Screening crystals of space group P4/mmm by Debye temperature

Which of 10 crystals of space group P4/mmm has a Debye temperature of 557.33 K, within 10.00 K? The Debye temperature is calculated with AM05 in VASP, one candidate at a time. Candidates with their known mean atomic mass:

| candidate | mean atomic mass (u) |
|---|---|
| In2Pd | 112.0 |
| Al2NiRu | 53.4 |
| Sr2TiPbO6 | 52.6 |
| AlRu2Ge | 75.4 |
| Li2MgHg | 59.7 |
| HfNbC2 | 73.9 |
| SrMgO2 | 36.0 |
| SrMgTe2 | 91.8 |
| SrMgS2 | 44.0 |
| In2Ir | 140.6 |

In earlier results for crystals of space group P4/mmm, mean atomic mass and Debye temperature mostly move in opposite directions. A candidate with a higher mean atomic mass is therefore expected to have a lower Debye temperature.

AlRu2Ge comes first. Its Debye temperature is 491.89 K. Below the target. Li2MgHg has a lower mean atomic mass, 59.7 u, and gives 240.81 K. Li2MgHg goes against the rule of thumb: its result lies further from the target. The mean atomic mass alone does not decide. The search goes on. Since the value is too low, SrMgS2 is tried next for its lower mean atomic mass of 44.0 u. It gives 401.58 K. The last result is too low. A lower mean atomic mass points to SrMgO2 (36.0 u), which gives 563.55 K. This crystal meets the target of 557.33 K, and the search ends after four runs.